**Search over pressure for a prescribed lattice parameter a of Sr3ZrTi2O9 (P4/mmm)**

We sought the pressure at which the lattice parameter a of Sr3ZrTi2O9 (P4/mmm) reaches 4.0045 Å, within 0.0030 Å, using PET-MAD-S 1.6 calculations in UPET. Runs are available at 0, 2, 4 and 8 GPa and at no other settings.

The initial setting of 4 GPa results in 3.9759 Å. The value obtained so far is too low. Since pressure usually shortens the lattice parameters, the next run was made at 2 GPa, which gives 3.9900 Å.

A straight line through the last two runs reaches the target at about -0.1 GPa. The nearest available setting is 0 GPa, which gives 4.0050 Å. This lies within the tolerance, and the search ends here.